Using PBEsol in GPAW 26.7.0, the electron affinity was calculated for one candidate at a time, to find which of 9 films that contain sulfur reaches 4.13 eV, within 0.05 eV. The band gap of each candidate is known from earlier calculations and listed below.

| candidate | crystal structure | film | band gap (eV) |
|---|---|---|---|
| Ag2SO4(010) | Fddd | 5.7 Å | 1.4 |
| Zn2CdSeS2(100) | I-4m2 | 5.9 Å | 1.8 |
| AlTlSeS(11-20) | R3m | 5.5 Å | 2.0 |
| CuAgS(100) | Cmcm | 7.8 Å | 1.4 |
| Ag2S(010) | Cmcm | 10.4 Å | 1.1 |
| NaBiS2(010) | Fdd2 | 8.7 Å | 0.9 |
| Zn3BeSeS3(11-20) | P3m1 | 5.6 Å | 2.6 |
| SnS2(110) | I-42d | 13.6 Å | 1.5 |
| Cd2TeS(11-20) | R3m | 8.7 Å | 1.4 |

Within films that contain sulfur, the band gap and the electron affinity have mostly moved in opposite directions in earlier results: a larger band gap, a smaller electron affinity. That helps decide where to look.

The first candidate is Zn3BeSeS3(11-20), whose electron affinity comes out at 3.50 eV. The value falls short, which points to a crystal with a smaller band gap. Next is AlTlSeS(11-20) (2.0 eV), giving 3.42 eV. Here AlTlSeS(11-20) moved the result away from the target, against expectation from the rule of thumb. The band gap alone does not settle it, and we go on. Since the value is too low, the next candidate should have a smaller band gap. That is CuAgS(100), at 1.4 eV, and it yields 4.11 eV. So this is the crystal we were after, and no further candidates need checking.